## TiNiSi (Pnma): choice of thickness of a film with (001) faces for a target surface energy

PBE calculations in Quantum ESPRESSO are used to find the thickness of a film with (001) faces that gives TiNiSi (Pnma) a surface energy of 2.563 J/m². A result within 0.020 J/m² counts as a match. The choice of setting is limited to 3.5, 7, 10.5 and 14.1 Å.

First run: 2.300 J/m² at 3.5 Å.

The first run sat at the edge of the available settings. It came out too low. Settings on only one side are left to try. The run with 7 Å gives 2.574 J/m².

That is within the allowed distance from 2.563 J/m². The search is complete.